Worked exercise: from a list of 10 crystals that contain tantalum, identify one with a mean nearest-neighbour distance of 2.547 Å, give or take 0.010 Å. The calculations use PBE+D3(BJ) in GPAW 26.7.0 and are done one by one.

The known mean atomic masses of the candidates are these.

```
candidate    structure  mean atomic mass (u)
TaNb3Se4S4        P3m1                 75.32
TaMo3Se8         P-6m2                 91.71
TaW2MoSe8        P-6m2                106.36
TaWTe2Se2        P-6m2                129.66
TaAsCl             R3m                 97.11
TaNbPt2Se7S         Pm                104.07
TaMoTeS3          P3m1                 83.45
TaNbSe2S2         P3m1                 82.65
Ti3TaTe8         P-3m1                112.11
TaTe2             Pa-3                145.38
```

In earlier results for crystals that contain tantalum, those with a higher mean atomic mass have mostly had a larger mean nearest-neighbour distance, so we choose candidates with this in mind.

The search opens with TaMoTeS3, which gives 2.499 Å. Too low, so a higher mean atomic mass is wanted. We take TaMo3Se8 (91.71 u), which yields 2.543 Å. This crystal is therefore the one we wanted, found after two runs.